The target is an effective hole mass of 0.29 mₑ, with a tolerance of 0.07 mₑ. We compute candidates from 12 crystals that contain silicon one after the other, using PBE in GPAW. We first relax all structures with r2SCAN and then run the calculations on them. Earlier calculations give the band gap for every candidate, as the following table shows.

```
candidate  structure  band gap (eV)
Si11C             C2          0.354
ZnInSiN3          Cc          1.595
Si11Sn            C2          0.510
Si3Ge           P3m1          0.504
HfSi2C3         P3m1          0.577
Si3CO8            P3          6.338
ZrSiO4        P4/nbm          3.369
TiSi2C3         P3m1          0.669
ZrSi2GeO8       C2/m          3.031
SiGe        wurtzite          0.546
SiGeSnN4      P2_1/m          1.784
LuYSi2O7          C2          4.862
```

Earlier results indicate that, among crystals that contain silicon, the effective hole mass is mostly larger when the band gap is larger. We let this guide the search.

For SiGeSnN4, the first candidate, we obtain an effective hole mass of 1.60 mₑ. To lower the result, we pick Si11C, whose band gap is smaller at 0.354 eV. The calculation gives 0.25 mₑ. For Si11C the value is 0.25 mₑ, close enough to 0.29 mₑ. The search takes two runs.